At which pressure does Sc2GeTe2Se2 (Imm2) attain a density of 5.35 g/cm³, within 0.02 g/cm³? PBE calculations in Quantum ESPRESSO address this. We considered exclusively the values 0, 1, 2, 3 and 4 GPa.

The first run, at 0 GPa, gives 5.12 g/cm³. Because pressure raises the density, a result that is too low points to 1 GPa as the next setting. This run gives 5.22 g/cm³. Linear estimation from the last two points suggests about 2.3 GPa, so 2 GPa is run next, yielding 5.32 g/cm³. Still short of the target after a step in the right direction, the search continues at 3 GPa, yielding 5.40 g/cm³. No setting meets the tolerance. The target of 5.35 g/cm³ lies between the results for the neighbouring settings 2 GPa and 3 GPa, yet neither is close enough. The closest is 2 GPa, with 5.32 g/cm³. A straight line between the two results reaches the target at about 2.4 GPa.

Below, the runs appear in the order in which they were made.

| pressure (GPa) | density (g/cm³) |
|---|---|
| 0 | 5.12 |
| 1 | 5.22 |
| 2 | 5.32 |
| 3 | 5.40 |